**Lattice parameter a of RbKBrF (Pmmm) as a function of pressure**

The pressure at which the lattice parameter a of RbKBrF (Pmmm) reaches 3.70 Å, within 0.01 Å, is sought by calculations with PBEsol in VASP. Runs are restricted to 0, 1, 2 and 3 GPa.

The initial calculation is performed at 0 GPa and yields 3.80 Å.
Because pressure usually shortens the lattice parameters, and the value so far is too high, the search was moved to 2 GPa. A value of 3.70 Å was found.
This lies within the tolerance of the target, and the search is stopped here.